The aim was to identify, among 9 crystals of space group I4/mmm, a crystal whose maximum zone-centre phonon frequency without LO shift is 245 cm⁻¹ to within 20 cm⁻¹, with each candidate calculated in turn by PET-MAD-S 1.6 in UPET.

The following table lists the mean atomic mass, already known, for each of the candidates.

<table>
<tr><th>candidate</th><th>mean atomic mass (u)</th></tr>
<tr><td>LaCu2Si2</td><td>64.4</td></tr>
<tr><td>Li4AgI5</td><td>77.0</td></tr>
<tr><td>Ti2VC3</td><td>30.5</td></tr>
<tr><td>TaMo2</td><td>124.3</td></tr>
<tr><td>Nb2VCN2</td><td>46.1</td></tr>
<tr><td>Ti2NbCN2</td><td>38.1</td></tr>
<tr><td>Li4AgBr5</td><td>53.5</td></tr>
<tr><td>NbSi2</td><td>49.7</td></tr>
<tr><td>Li4AgCl5</td><td>31.3</td></tr>
</table>

The choice among the candidates is guided by earlier results for crystals of space group I4/mmm, in which a higher mean atomic mass mostly came with a lower maximum zone-centre phonon frequency without LO shift.

For the first candidate, Li4AgBr5, the calculation gives 294 cm⁻¹.

As the result is too high, LaCu2Si2 was taken next because of its higher mean atomic mass, 64.4 u, and it gives 367 cm⁻¹.

For LaCu2Si2, the result moved away from the target rather than toward it, indicating that more than the mean atomic mass is at play. With the result above the target, we turned to Li4AgI5, whose mean atomic mass of 77.0 u is higher, and found 244 cm⁻¹.

The search therefore ends with this crystal, which is the one that was sought.